# Log: density of AlWMo (Imm2) as a function of pressure

I want to find the pressure at which the density of AlWMo (Imm2) reaches 10.965 g/cm³, within 0.040 g/cm³, using PBE calculations in VASP. The settings open to me are 0, 4, 8 and 16 GPa, and nothing else.

The first run, at 0 GPa, gives 10.792 g/cm³.

The current value is too low, and pressure raises the density. That points me to 8 GPa, which came out at 11.172 g/cm³.

The last two runs, joined by a straight line, point to about 3.6 GPa. The closest I can take is 4 GPa, which gives 10.988 g/cm³.

This one is within tolerance: 10.988 g/cm³ at 4 GPa, after three runs.